Question: at which biaxial strain in the (110) plane does the mean nearest-neighbour distance of CoPdRuSi6 (I4mm) reach 2.3883 Å, within 0.0010 Å? Calculations with PBE in VASP answer it. Runs are possible only at 0, +1.2, +2.4 and +3.6 %.

A run at 0 % opens the search with 2.3829 Å. Because stretching a crystal usually moves its atoms apart, a value that is too low calls for a step toward +2.4 %. That run yields 2.3959 Å. By a straight line through the two latest runs, the target falls at about +1.0 %. The closest setting, +1.2 %, yields 2.3884 Å. The result is close enough to the target of 2.3883 Å. The search stops here.

In order of execution, the runs are as follows.

| strain (%) | mean nearest-neighbour distance (Å) |
|---|---|
| 0 | 2.3829 |
| 2.4 | 2.3959 |
| 1.2 | 2.3884 |